MgGeN2 (P3m1): setting the volume per atom by biaxial strain in the (0001) plane

Target: a volume per atom of 12.18 Å³ for MgGeN2 (P3m1), within 0.02 Å³. The setting varied is biaxial strain in the (0001) plane, and each run uses WC in GPAW. Only the following settings can be calculated: -0.8, 0, +0.8 and +1.6 %.

A first run at 0 % yields 12.03 Å³.

Current value: too low. As stretching a crystal usually gives it more volume, the search turns to +0.8 %, which returns 12.18 Å³. This is within the tolerance, so the search ends.